## The substitution energy across phosphorus-doped crystals: locating a target value

We search 13 phosphorus-doped crystals for one with a substitution energy of 8.638 eV within 0.300 eV, calculating substitution energy with MACE-MPA-0 in MACE for one candidate at a time. From earlier calculations, the candidates have the following changes in volume per atom:

| candidate | crystal structure | defect | change in volume (%) |
|---|---|---|---|
| Si11Sn | P3m1 | P-doped, cell of 48 atoms | -0.55 |
| Nb3Te | Pm-3n | P-doped, cell of 32 atoms | -1.78 |
| Hf5C2N3 | R-3m | P-doped, cell of 30 atoms | 3.01 |
| AlAgO2 | R-3m | P-doped, cell of 52 atoms | 2.01 |
| Sc2O3 | C2/m | P-doped, cell of 45 atoms | 2.61 |
| Cd5HgTe5S | P3m1 | P-doped, cell of 36 atoms | -2.02 |
| SiC | P6_3mc | P-doped, +1.2% biaxial strain in the (0001) plane, cell of 32 atoms | -0.12 |
| Mg2CdSe3 | Cc | P-doped, cell of 36 atoms | 0.10 |
| MgSiAs2 | I-42d | P-doped, cell of 32 atoms | -0.84 |
| Al2O3 | R3m | P-doped, cell of 35 atoms | 6.61 |
| GaAlN2 | P-4m2 | P-doped, cell of 32 atoms | 4.53 |
| ZrO2 | P4_2/nmc | P-doped, cell of 24 atoms | 5.97 |
| SiGe | wurtzite | P-doped, cell of 48 atoms | -0.83 |

For phosphorus-doped crystals, a higher substitution energy is mostly found together with a larger change in volume per atom, according to earlier results. Candidates are chosen accordingly.

For P-doped Mg2CdSe3, the first candidate, the calculated substitution energy is 1.720 eV. The last value lies below the target. Moving to a larger change in volume per atom, P-doped ZrO2 (5.97 %) is calculated, and 7.589 eV is obtained. The result is too low. Next is a crystal with a larger change in volume per atom: P-doped Al2O3, with 6.61 %. It gives 8.765 eV. With this result, the crystal matching the target of 8.638 eV is found.